**On the biaxial strain in the (010) plane required for a given minimum direct gap of HfAl2PbO6 (Imm2)**

At which biaxial strain in the (010) plane does the minimum direct gap of HfAl2PbO6 (Imm2) come to 3.433 eV, within 0.009 eV? Calculations with PBE, carried out in SIESTA 5.4.2, are used to answer this. Only the settings -3, -2, -1 and 0 % are available for the runs.

A first run is made at 0 %. It gives 3.377 eV. The first run, at the extreme setting, gave a value that was too low, which leaves only one direction open. The run at -2 % comes next and yields 3.499 eV. A straight line through the last two runs reaches the target at about -0.9 %. The nearest available setting is -1 %, which gives 3.437 eV. The target is thus met within the tolerance, and the search concludes after three runs.

A complete list of the runs, given in the order in which they were performed, is provided in the table below.

```
strain (%)  minimum direct gap (eV)
0                             3.377
-2                            3.499
-1                            3.437
```